Let us find the thickness of a film with (001) faces at which TiO2 (I4_1/amd) reaches a band gap of 1.568 eV, to within 0.020 eV. We try settings one at a time, calculating each with SIESTA 5.4.2 at the BLYP level. Before these calculations, the crystal structures had been relaxed with PBEsol. Keep in mind that results can be obtained for 4.8, 7.2, 9.6 and 12 Å only, so those are the settings we can check.

Our first try is at 4.8 Å, and it comes out at 1.849 eV. We began at one end of the range and got a value above the target. The search can only continue in one direction now. Trying 7.2 Å gives 1.557 eV. That is within the tolerance of the target, so no further runs are needed.